Runs with PBEsol in Quantum ESPRESSO 7.5 are made on 10 crystals that contain zirconium, one candidate at a time, to find one with a formation energy of -1.0323 eV/atom to within 0.1000 eV/atom. For each candidate, the volume per atom from previous calculations is listed below.

```
candidate    structure  volume per atom (Å³)
ZrTaC2          P4/mmm                  11.7
ZrTi3Si2Ge2         Pm                  15.8
ZrHfO4            Cmmm                  12.6
ZrMoP            P-62m                  15.6
ZrSiO4           P-4m2                  10.0
Zr3Ta4C7           R3m                  11.6
Zr3Al         P6_3/mmc                  20.4
ZrNb2N3         I4/mmm                  10.9
ZrHfMn4         P6_3mc                  13.6
ZrNb3N4           R-3m                  10.8
```

As a guide: in earlier results for crystals that contain zirconium, a larger volume per atom usually came with a higher formation energy.

The calculation for ZrTi3Si2Ge2, the first candidate, gives -0.8017 eV/atom. Above target, hence a candidate with a smaller volume per atom: ZrMoP, with 15.6 Å³, giving -1.0932 eV/atom. That matches the target of -1.0323 eV/atom. Search closed after two runs.